We searched 13 crystals of space group Amm2 that contain nitrogen for one with a formation energy of -0.49 eV/atom, to within 0.03 eV/atom. Candidates were calculated one after the other with PBE+D3(BJ) in VASP 6.6.1.

The following table lists the mean nearest-neighbour distance of each candidate, taken from earlier calculations.

```
candidate  mean nearest-neighbour distance (Å)
Al2B4SbN5                                1.524
AlB5N6                                   1.475
GaB5P3N3                                 1.619
GaB5PN5                                  1.504
Ga2PN                                    1.965
AlB5PN5                                  1.501
InB5PN5                                  1.524
B6SbN5                                   1.509
ScAl2BN4                                 1.714
VBiBr2N2                                 2.435
ScAl2B3N6                                1.621
Al2GaBN4                                 1.676
B6AsN5                                   1.492
```

For crystals of space group Amm2 that contain nitrogen, earlier results indicate that the formation energy is mostly higher where the mean nearest-neighbour distance is larger. The choice of candidates follows this trend.

1. For the first candidate, AlB5PN5, the calculation yields a formation energy of -0.75 eV/atom.
2. This is below the target, so we turned to Al2GaBN4, whose mean nearest-neighbour distance of 1.676 Å is larger. Its result is -0.50 eV/atom.

This crystal satisfies the target of -0.49 eV/atom, which ends the search.